Search among crystals of space group P-3m1 for a specified formation energy

The aim is to identify which of 12 crystals of space group P-3m1 has a formation energy of -0.879 eV/atom, within 0.100 eV/atom. The formation energy is calculated for one candidate at a time with PBE in CP2K. The mean nearest-neighbour distance of each candidate is known from earlier calculations and is listed below.

| candidate | mean nearest-neighbour distance (Å) |
|---|---|
| Ca2MgF6 | 2.256 |
| Ni2IrSi6 | 2.368 |
| ZrSiO4 | 1.758 |
| NiPtTe2 | 2.734 |
| ZrNb2C3 | 2.273 |
| YScAl2O6 | 1.935 |
| MgPb2Se2S | 2.918 |
| Al3Ni2 | 2.447 |
| Co2NiSi6 | 2.305 |
| Rb2PtSi2 | 2.732 |
| Ge3Se2S | 2.781 |
| CoRh | 2.545 |

Among crystals of space group P-3m1, a larger mean nearest-neighbour distance has mostly been found together with a higher formation energy in earlier results, and the search is guided accordingly.

A first calculation for Co2NiSi6 gave a formation energy of -0.386 eV/atom. Since the value was above the target, Ca2MgF6 was tried next, with a smaller mean nearest-neighbour distance of 2.256 Å. The result was -3.701 eV/atom. As the last result is too low, ZrNb2C3, with a larger mean nearest-neighbour distance (2.273 Å), was calculated next and gave -0.715 eV/atom. After three runs, the search was concluded. According to the guiding rule and the values computed so far, a suitable crystal would be expected to have a mean nearest-neighbour distance in the range from 2.256 Å to 2.273 Å. None of the remaining candidates lies in this range. Of the crystals examined, ZrNb2C3 came closest, with -0.715 eV/atom.